Finding the biaxial strain in its plane that gives WMoS4 (single layer) a desired minimum direct gap

Suppose we need the minimum direct gap of WMoS4 (single layer) to be 1.800 eV, within 0.009 eV. Calculations with PBEsol in ABINIT 10.8.3 tell us which biaxial strain in its plane achieves this. These calculations start from structures previously relaxed with PBE. Calculations are available only at the following settings: -1, -0.5, 0, +0.5 and +1 %.

Starting at +1 %, the result is 1.612 eV. The opening run was placed at the edge of the range of settings. Its result fell short of the target, which leaves only the settings on one side to explore. Moving to +0.5 % gives 1.664 eV. The last two runs, joined by a straight line, suggest about -0.81 %. We therefore try -1 %, the nearest available setting, which gives 1.800 eV. This is close enough to 1.800 eV to end the search, which took three runs in total.